Finding the biaxial strain in the (001) plane that gives BaSrZr2O6 (Amm2) a set minimum direct gap

We sought the biaxial strain in the (001) plane at which the minimum direct gap of BaSrZr2O6 (Amm2) reached 3.41 eV to within 0.02 eV, using PBEsol calculations in VASP 6.6.1. The search was limited to the settings for which runs were possible, namely 0, +1.2, +2.4 and +3.6 %.

A first run at +2.4 % gave 3.21 eV. As the value was too low and the direction unclear, we made a second run at 0 %. The result was 3.49 eV. A straight line through the last two runs reached the target at about +0.7 %. The nearest available setting was +1.2 %, which gave 3.40 eV. That result lay close enough to the target of 3.41 eV, so no further runs were made.